## Screening of crystals of space group I4/mmm by Fermi velocity

Which of 9 crystals of space group I4/mmm has a Fermi velocity of 3.97 ×10⁵ m/s, within 0.30 ×10⁵ m/s? The Fermi velocity is calculated with rSCAN in VASP, one candidate at a time. The crystal structures were relaxed beforehand with PBE.

The mean atomic mass of each candidate is already known and is listed below.

| candidate | mean atomic mass (u) |
|---|---|
| BaSi2 | 64.50 |
| MnCo2Ni | 57.87 |
| In | 114.82 |
| InCo2Ni | 72.84 |
| Pt2Si | 139.41 |
| AlCo2Ni | 50.89 |
| Ni2W | 100.41 |
| TaNi2 | 99.45 |
| VNi2 | 56.11 |

Since earlier results for crystals of space group I4/mmm mostly pair a higher mean atomic mass with a higher Fermi velocity, the candidates are chosen accordingly.

For the first candidate, In, the Fermi velocity comes out as 15.22 ×10⁵ m/s. Being above the target, this calls for a lower mean atomic mass. AlCo2Ni, at 50.89 u, gives 2.69 ×10⁵ m/s. From a straight line through the two latest results, the target corresponds to a mean atomic mass of roughly 57.42 u. Among the remaining crystals, MnCo2Ni (57.87 u) is closest. Its result is 2.82 ×10⁵ m/s. The result falls short of the target. The next candidate therefore has a higher mean atomic mass: BaSi2 (64.50 u), which gives 9.04 ×10⁵ m/s. After four runs, the search was closed without finding the sought crystal. The results indicate that a match requires mean atomic mass from 57.87 u to 64.50 u. None of the candidates not yet computed lies within these bounds. The best result was 2.82 ×10⁵ m/s, obtained for MnCo2Ni.